Finding the biaxial strain in the (001) plane that gives SiGeO4 (I4_1md) the wanted band gap

The aim is to locate the biaxial strain in the (001) plane for which SiGeO4 (I4_1md) has a band gap of 2.95 eV, accurate to 0.01 eV, and VASP calculations at the PBEsol level serve this purpose. Because runs can be performed only at -1, -0.5, 0, +0.5 and +1 %, the discussion that follows is confined to these settings.

A calculation at -0.5 % provides the starting value of 3.07 eV. This value is too high, and since a single run cannot show which direction to take, a second run is made at +0.5 %, giving 2.95 eV. The result is therefore close enough to the target, and the search concluded after two runs.